The goal is a mean nearest-neighbour distance of 2.117 Å for BaCaTi2O6 (I-42m), give or take 0.001 Å. The question is what biaxial strain in the (100) plane gets there. We use PET-MAD-S 1.6 calculations in UPET to find out. Runs were possible at a fixed set of settings only. These were 0, +1.2, +2.4 and +3.6 %.

At 0 %, the calculation gives 2.099 Å. The current value is too low. Here the physics helps, since stretching a crystal usually moves its atoms apart. The next setting is therefore +1.2 %. It gives 2.109 Å. A linear estimate from the last two results points to about +2.2 %. We run the closest setting, +2.4 %, and get 2.117 Å. This is close enough to the target of 2.117 Å. The search stops after three runs.